At what biaxial strain in the (001) plane does the volume per atom of NaMgAs (P4/nmm) reach 22.308 Å³, within 0.040 Å³? Calculations with PET-OMAD-S in UPET answer the question. Runs were possible at a fixed set of values, namely -2.25, -1.5, -0.75 and 0 %.

A first run at 0 % returns 22.777 Å³. So far the value is too high. Physics tells us that stretching a crystal usually gives it more volume. That points the search toward -1.5 %. The run there gives 22.301 Å³. That counts as a match for 22.308 Å³. The search stops after two runs. Interpolation between the runs suggests that -1.478 % would give exactly 22.308 Å³.